The question here is which of the 9 crystals of space group P-6m2 that contain germanium comes to an elastic constant C33 of 321 GPa, to within 6 GPa. Calculations are done one candidate at a time, with PET-OMat-S in UPET. Previous calculations supply the mean nearest-neighbour distance of each candidate, shown in the table that follows.

```
candidate	mean nearest-neighbour distance (Å)
Co2Pd2SiGe	2.458
Co2Ni2SiGe	2.334
SrMgGe	2.959
TiNiPd2Ge2	2.574
Co2Pt2SiGe	2.471
CdNi2Ag2Ge	2.606
NbCo6Si2Ge4	2.411
Pd4SiGe	2.571
Ru3Ge2	2.490
```

Among crystals of space group P-6m2 that contain germanium, a larger mean nearest-neighbour distance has mostly gone with a lower elastic constant C33 in earlier results. The search used this as a guide. Pd4SiGe is calculated first and gives 176 GPa. With the result too low, the next choice is Co2Ni2SiGe, which has a smaller mean nearest-neighbour distance (2.334 Å). The calculation gives 325 GPa. The search ends with this crystal, whose result is within the tolerance.